## Looking for a crystal with a chosen minimum direct gap among films that contain chlorine

I tried to identify which of 9 films that contain chlorine has a minimum direct gap matching 3.6 eV within 0.2 eV. For this I ran PBEsol calculations in GPAW, one candidate at a time. I started from earlier calculations of the mean nearest-neighbour distance, which I collected for all candidates in this table:

```
candidate        crystal structure                               film  mean nearest-neighbour distance (Å)
Si3Cl(0001)                      –  10 Å, H-capped, Cl at the surface                                2.207
LiAgCl2(11-20)                 R3m                              6.0 Å                                2.358
ZnCdNCl(11-20)                 R3m                              5.2 Å                                2.059
Rb2CdCl4(100)               I4/mmm                             10.4 Å                                2.748
PbClF(100)                  P4/nmm                             10.2 Å                                2.582
BaClF(100)                  P4/nmm                              4.4 Å                                2.694
K4NaCl5(001)                  I4/m                              6.1 Å                                2.935
SrCl2(111)                fluorite                             16.0 Å                                2.990
NaAgBrCl(11-20)                R3m                              6.1 Å                                2.583
```

Since earlier results for films that contain chlorine show that a larger mean nearest-neighbour distance mostly means a larger minimum direct gap, I used the mean nearest-neighbour distance to decide where to look next.

I began the search with ZnCdNCl(11-20) and obtained 1.0 eV. Since the result was below the target, I moved to a larger mean nearest-neighbour distance and tried PbClF(100) (2.582 Å), which gave 3.5 eV. So this is the crystal I was searching for, and I stopped at this point.